**Searching crystals of space group P4/mmm for a target maximum zone-centre phonon frequency without LO shift**

The aim is to find, among 9 crystals of space group P4/mmm, a crystal whose maximum zone-centre phonon frequency without LO shift is 795.39 cm⁻¹ within 5.00 cm⁻¹. Each candidate is calculated in turn with SevenNet-0+D3(BJ) in SevenNet. The table lists the bulk modulus for each candidate, taken from earlier calculations.

```
candidate   bulk modulus (GPa)
Ba3Zr2HfO9              161.76
LiTi2BiO6               185.04
Ba2HfPbO6               130.68
Ba3HfSn2O9              148.54
NaZr2BiO6               164.39
ZrAl2PbO6               209.53
LiSn2BiO6               159.02
KLaSn2O6                142.26
NaHf2BiO6               168.51
```

Among crystals of space group P4/mmm, a higher bulk modulus mostly goes with a higher maximum zone-centre phonon frequency without LO shift, according to earlier results. The choice of candidate follows this.

1. Calculated first, KLaSn2O6 gives a maximum zone-centre phonon frequency without LO shift of 740.77 cm⁻¹.
2. The value falls short, so the next candidate has a higher bulk modulus: NaZr2BiO6 (164.39 GPa), giving 763.06 cm⁻¹.
3. That is too low, so a crystal with a higher bulk modulus comes next: LiTi2BiO6, with 185.04 GPa. It gives 778.56 cm⁻¹.
4. Linear estimate from the last two results: a bulk modulus of about 207.46 GPa. The closest remaining candidate is ZrAl2PbO6, at 209.53 GPa, giving 871.37 cm⁻¹.

Going by the results so far and the rule that guided the search, the wanted crystal should have a bulk modulus between 185.04 GPa and 209.53 GPa. None of the untried candidates lies in that range, so the search ends here. The closest result came from LiTi2BiO6, with 778.56 cm⁻¹.